**Finding the biaxial strain in the plane normal to [001] at which ZrC (rock salt) reaches a target volume per atom**

The aim was to find the biaxial strain in the plane normal to [001] that brings the volume per atom of ZrC (rock salt) to 12.31 Å³, within a tolerance of 0.03 Å³, on the basis of PBEsol calculations carried out in the unnamed plane-wave code. Runs can be carried out only at -2, -0.5, 0 and +1 %, with no intermediate settings.

The first run, at -0.5 %, gives 12.62 Å³. With the current value too high, the choice of the next setting follows from the fact that stretching a crystal usually gives it more volume. Accordingly, -2 % is calculated next and yields 12.33 Å³. After two runs, the setting -2 % yields 12.33 Å³, which satisfies the target of 12.31 Å³.